**Finding the share of Te replaced by S that gives WMoTe4 (single layer) a chosen band gap**

The aim is to find the share of Te replaced by S that gives WMoTe4 (single layer) a band gap of 1.548 eV, to within 0.030 eV. Runs with PBE in VASP settle the question. Runs are available only at the following settings: 0, 25, 50, 75 and 100 %.

The first calculation is done at 0 % and comes out at 1.064 eV.

A first run at the edge of the range gave too low a value. There is nothing further out to try, so the search moves inward to 25 %, which yields 1.191 eV.

A linear estimate based on the last two runs suggests 95 %. Since 100 % is the nearest setting available, that is where the next run goes. It gives 1.714 eV.

From a straight line through the two latest results, the target should be reached at roughly 76 %. At 75 %, the nearest setting available, the result is 1.546 eV.

This result is close enough to the target of 1.548 eV, and the search stops after four runs.